**Setting the density of TaAg4 (I4/m) by adjusting the share of Ag replaced by Pt**

The question here is at which share of Ag replaced by Pt the density of TaAg4 (I4/m) reaches 14.5 g/cm³, to within 0.4 g/cm³. We answer it with PBEsol calculations in the unnamed code. Only the settings 0, 25, 50, 75 and 100 % are available for runs.

At 50 %, the first value obtained is 16.5 g/cm³. The value is too high, but one run alone does not tell us which way to move. A second run at 100 % gives 20.8 g/cm³. The linear estimate based on the last two results is about 27 %, so the next run is at 25 %, the nearest available setting. It gives 14.3 g/cm³. This meets the target of 14.5 g/cm³ within the tolerance, so no further runs are needed.